I wanted to find which of 13 sheets that contain zirconium has an ionisation energy of 6.50 eV, within 0.05 eV, calculating the ionisation energy for one candidate at a time with r2SCAN+D3(BJ) in VASP. From earlier calculations I already have the band gap for every candidate, as shown in the following table.

```
candidate	form	band gap (eV)
ZrHfSe4	2 layers	0.80
Zr3Se2S4	single layer	1.26
ZrHfS4	single layer	1.54
ZrMo2O8	single layer	3.71
ZrS3	2 layers	1.47
ZrHf2Te2S4	single layer	0.83
Zr2Se3S	single layer	0.90
ZrPbBr6	3 layers	2.97
ZrHf2Se5S	2 layers	0.91
ZrHfTiS6	2 layers	1.00
ZrNCl	2 layers	2.13
Zr2PtSnS8	single layer	1.22
ZrS2	4 layers	1.34
```

Earlier results for sheets that contain zirconium show that those with a larger band gap mostly have a higher ionisation energy. I use this to guide the choice.

1. I began with ZrPbBr6, whose ionisation energy I calculated as 7.21 eV.
2. The result is above the target. Next came ZrNCl, with a smaller band gap of 2.13 eV, which gave 6.85 eV.
3. The two latest results, joined by a straight line, point to a band gap of roughly 1.31 eV. I chose ZrS2, whose band gap of 1.34 eV is closest, and got 6.68 eV.
4. To bring the value down, I picked Zr2PtSnS8, with a smaller band gap (1.22 eV), and got 6.68 eV.
5. Since the value exceeds the target, I took ZrHfTiS6, whose band gap is smaller at 1.00 eV. The result was 6.53 eV.

That matches the target of 6.50 eV within the tolerance, so this is the crystal I was after.